We look for the thickness of a film with (11-20) faces at which Zn2BeSe2S (P3m1) has an ionisation energy of 6.021 eV, within 0.020 eV, and run r2SCAN calculations in the unnamed plane-wave code to find it. We pick the answer from 3.8, 5.7, 7.6 and 9.5 Å, because those are the only settings we can run.

The first run, at 3.8 Å, gives 6.435 eV. Our first run sits at an extreme setting, and its value comes out too high. Only settings on one side remain, so we try 5.7 Å next, which gives 6.173 eV. The direction is right but the step falls short. A run at 7.6 Å gives 6.148 eV. We keep going the same way and try 9.5 Å, which gives 6.032 eV. That is within the tolerance, so no further runs are needed.